## Finding the strain along [0001] under uniaxial stress at which Tl (hcp) reaches a target transverse strain

The goal is to find the strain along [0001] under uniaxial stress that brings the transverse strain of Tl (hcp) to -0.142 %, with a tolerance of 0.030 %. Each run is a PBE calculation in VASP 6.6.1. Keep in mind that runs exist for -1, -0.5, +0.5 and +1 % only.

At -1 %, the first calculation gives 0.302 %. So far the value is too high. Since a crystal that is stretched in one direction usually shrinks across it, the next run uses -0.5 %, which gives 0.152 %. A straight line through the last two runs reaches the target at about +0.48 %. The nearest available setting is +0.5 %, which gives -0.150 %. This is within the tolerance, so the search ends here.